Which share of S replaced by O gives SnS2 (Fd-3m) a lattice parameter a of 9.04 Å, within 0.07 Å? Each run is a MACE-MPA-0 calculation in MACE. Calculations can be done at 0, 12.5, 75 and 100 % only.

At 0 % the calculation gives 10.46 Å. First run at an extreme setting: the value is too high. All remaining settings lie on one side of it. Next is 12.5 %, with a result of 10.33 Å. The last step moved toward the target but fell short, so 75 % is next. It gives 9.38 Å. A straight line through the last two runs reaches the target at about 97 %. Nearest available setting: 100 %, giving 9.04 Å. Result at 100 %: 9.04 Å, which meets the target.